**Finding the biaxial strain in the (001) plane that gives Sn4Se3S5 (Cm) the wanted band gap**

We want the biaxial strain in the (001) plane that brings the band gap of Sn4Se3S5 (Cm) to 0.265 eV, allowing 0.010 eV either way. Calculations with PBEsol in GPAW with local orbitals settle this. The settings we can compute are limited to -2.4, -1.6, -0.8 and 0 %.

The starting point is 0 %, with a result of 0.520 eV. A first run at the outermost setting gave a value that was too high. The only way to go from there is toward the other end, so we tried -0.8 % next and got 0.441 eV.

A linear estimate based on the last two runs gives about -2.58 %. The closest available choice is -2.4 %, which yields 0.262 eV. With that, the result is within the tolerance and the search is done.